# Surface energy across films that contain manganese: progress toward a match

Which of 13 films that contain manganese has a surface energy of 0.5 J/m², within 0.1 J/m²? To answer this, we calculated the surface energy of the candidates one at a time, with CHGNet 0.3.0 in the chgnet package. Earlier calculations have already given the mean nearest-neighbour distance for every candidate, and these values are collected in the following table.

\begin{tabular}{lrrr}
\hline
candidate & crystal structure & film & mean nearest-neighbour distance (Å) \\
\hline
Mn3Ir(0001) & P6\_3/mmc & 4.0 Å & 2.33 \\
MnInNi2(110) & Heusler & 8.4 Å & 2.49 \\
MnFe6(001) & C2/m & 11.3 Å & 2.40 \\
VMn2Si(110) & Heusler & 5.9 Å & 2.38 \\
NbMnP(010) & Pnma & 7.2 Å & 2.34 \\
MnCuAs(010) & Pnma & 7.4 Å & 2.46 \\
Mn2AlAs(100) & P2\_1 & 9.4 Å & 2.39 \\
MnNi2Ge(110) & Heusler & 6.2 Å & 2.44 \\
MnPdTe2(10-10) & P-3m1 & 3.6 Å & 2.74 \\
Mn3Sn(0001) & P6\_3/mmc & 4.3 Å & 2.69 \\
MnAlNi2(110) & Heusler & 6.1 Å & 2.44 \\
MnRh2Ge(110) & Heusler & 8.5 Å & 2.55 \\
MnPtSb(110) & half-Heusler & 6.6 Å & 2.65 \\
\hline
\end{tabular}

Earlier results for films that contain manganese show that those with a larger mean nearest-neighbour distance mostly have a lower surface energy, and this was used to guide the choice of candidates.

We began with Mn2AlAs(100) and obtained a surface energy of 0.8 J/m². The result was too high. We therefore chose a candidate with a larger mean nearest-neighbour distance, MnCuAs(010) with 2.46 Å, and obtained 0.6 J/m². The search therefore stopped with this crystal as the one being looked for.